The aim here is to find, among 12 crystals that contain barium, one with a volume per atom of 14.866 Å³ to within 0.500 Å³. Each candidate gets its own MACE-MPA-0 calculation in MACE, one after the other.

The mean atomic mass is already known for every candidate and is listed below.

| candidate | structure | mean atomic mass (u) |
|---|---|---|
| Ba2PbBiO6 | C2/m | 78.68 |
| Ba2SrCa3Hg4 | Pm | 128.49 |
| BaTaAlPbO6 | F-43m | 64.85 |
| Ba2HfSi2O8 | P4bm | 49.02 |
| BaSrTiMnO6 | Pmmm | 42.37 |
| Ba4HfTi2SnO12 | Amm2 | 56.71 |
| Ba3In2Se3O3 | Imm2 | 84.23 |
| BaLa2ZrO6 | P2_1/c | 60.24 |
| Ba2BiSbO6 | C2/m | 70.14 |
| Ba2YCu3O7 | Pmmm | 51.25 |
| Ba2CaTi3O9 | Amm2 | 40.16 |
| BaSrZrTiO6 | P4_2/m | 46.00 |

In earlier results for crystals that contain barium, those with a higher mean atomic mass have tended to show a larger volume per atom, and we use that to choose the next candidate.

We began with Ba3In2Se3O3, whose volume per atom comes out at 26.244 Å³.

The result is above the target, so the next pick has a lower mean atomic mass. That is BaSrTiMnO6, with 42.37 u, and it gives 12.421 Å³.

The straight line through the last two results reaches the target at a mean atomic mass of about 49.77 u, so Ba2HfSi2O8, with 49.02 u, is next. It comes out at 15.764 Å³.

From the last two points, a straight line suggests a mean atomic mass of about 47.23 u. We picked BaSrZrTiO6, the closest remaining candidate at 46.00 u, and got 13.830 Å³.

After four runs, we have not found the crystal we were looking for. The results and the search rule point to a mean atomic mass between 46.00 u and 49.02 u, aiming at 14.866 Å³, yet no candidate left to try has a value there. Of everything computed, Ba2HfSi2O8 came closest with 15.764 Å³.